**Choosing the pressure for a desired lattice parameter c in HfSi2O6 (C222)**

The lattice parameter c of HfSi2O6 (C222) depends on the pressure, and the task is to find the setting at which it equals 5.8743 Å within 0.0070 Å. All calculations use PBE in VASP 6.6.1. It should be kept in mind that the runs are restricted to the settings 0, 4, 8 and 12 GPa.

As a starting point, a run at 4 GPa yields 5.9638 Å. Pressure usually shortens the lattice parameters, as is known from physics. With the current value too high, this fixes the side on which the next setting lies, and 12 GPa was therefore run. Its result was 5.8732 Å. The value now agrees with the target of 5.8743 Å within the tolerance, and the search is complete after two runs. By interpolation between the calculated results, exactly 5.8743 Å would correspond to a setting of about 11.90 GPa.